Screening crystals of three elements by transverse speed of sound

Among 12 crystals of three elements, we seek one whose transverse speed of sound is 1.1 km/s within 0.1 km/s, calculating candidates one by one with PBEsol in the unnamed plane-wave code.

The table below lists the mean nearest-neighbour distance of each candidate, taken from calculations carried out previously.

\begin{tabular}{lrr}
\hline
candidate & structure & mean nearest-neighbour distance (Å) \\
\hline
KAg2I3 & Cmcm & 2.950 \\
ZrTaN2 & Pmma & 2.224 \\
Zr4SiGe7 & Cm & 2.660 \\
Ge2SnN4 & I-42d & 1.882 \\
Ba3Lu2O6 & I4/mmm & 2.247 \\
YZrHf2 & Pmm2 & 3.144 \\
HfWSi & I4mm & 2.687 \\
Zr2RuB & P6\_3/mmc & 2.474 \\
TiTaGe2 & R-3m & 2.567 \\
CoAuSn4 & P4/mmm & 2.719 \\
V2CN & P-6m2 & 1.958 \\
LiLaSi & P6\_3/mmc & 2.808 \\
\hline
\end{tabular}

Earlier results for crystals of three elements show that those with a larger mean nearest-neighbour distance mostly have a lower transverse speed of sound, and this guides the choice of candidate. The calculation for Zr2RuB, the first candidate, yields 2.4 km/s. The next candidate, KAg2I3, has a larger mean nearest-neighbour distance, namely 2.950 Å, since the last result was too high. Its value is 1.1 km/s. As the value lies within the tolerance of the target, this crystal is the one sought, found after two runs.